### Which biaxial strain in the (001) plane gives the wanted strain normal to the plane for ZrCo2Si2 (I4/mmm)

The task is to find the biaxial strain in the (001) plane at which the strain normal to the plane of ZrCo2Si2 (I4/mmm) reaches 1.38 %, within 0.20 %. Calculations with PBEsol in GPAW 26.7.0 answer it. The search is limited to -2, -1, +1 and +2 %. Runs cannot be made at any other setting.

The opening run uses +2 %. It yields -1.57 %. So far the result is too low. Since a crystal that is stretched in a plane usually gets thinner across it, the search moves to -1 %. That run gives 0.74 %.

A straight line through the last two runs reaches the target at about -1.8 %. The nearest available setting is -2 %. It gives 1.50 %. The target is met. The search ends here, after three runs.